### Finding the biaxial strain in the (010) plane for a target density in HfTiV2O8 (Pm)

At which biaxial strain in the (010) plane does the density of HfTiV2O8 (Pm) reach 3.50 g/cm³, within 0.01 g/cm³? We answer this with PET-OMat-S calculations in UPET. Runs are only possible at the settings 0, +0.8, +1.6 and +2.4 %.

The first run, at 0 %, gives 3.57 g/cm³. Stretching a crystal usually lowers its density. With the value so far too high, the search continues at +1.6 %, which yields 3.51 g/cm³. This meets the target of 3.50 g/cm³ within tolerance, and the search ends after two runs in total.